For MgTe (wurtzite), we want a volume per atom of 33.422 Å³ (within 0.090 Å³) and ask which biaxial strain in the (0001) plane gives it. Calculations with PBEsol in VASP were used to find out. Our choice was restricted to the settings we could actually run, which were -4.5, -3, -1.5 and 0 %.

We started at -3 % and got 32.295 Å³. So far the value is too low. We know that stretching a crystal usually gives it more volume, so the next step was -1.5 %, which gave 32.862 Å³.

Following a straight line through the two latest points, the target should be at roughly 0.0 %. At 0 %, the closest setting available, we get 33.408 Å³. We stopped here, since this result is within the tolerance. In total the search took three runs.